This search covers 11 crystals that contain gallium and looks for a band gap of 1.720 eV within 0.100 eV, using PBE0@PBE as implemented in GPAW 26.7.0 for one candidate after another. We did not relax the structures again here. They come from an earlier relaxation with PBE+D3(BJ). Each candidate's mean atomic mass is known in advance and given below.

```
candidate,mean atomic mass (u)
AlGaB2N4 (Pmm2),22
Ga4SeS3 (P3m1),57
AlGa2B3N6 (Amm2),24
Ga7InTe3Se5 (P3m1),86
AlGaIn2N4 (Pmm2),48
GaIn3Se2S2 (P3m1),80
AlGa2In3Se4S2 (Cm),74
Ga2InSe2S (Cm),74
Ga3InS4 (P3m1),57
GaInSeS (P3m1),74
GaS (P6_3/mmc),51
```

For crystals that contain gallium, earlier results show a band gap that is mostly smaller where the mean atomic mass is higher. We let this guide which candidate to try.

Our first calculation is for GaInSeS: 2.030 eV.

Too high. The next candidate is GaIn3Se2S2, with a higher mean atomic mass of 80 u, and it gives 1.702 eV.

The result lies within the tolerance, so this crystal is the one we wanted.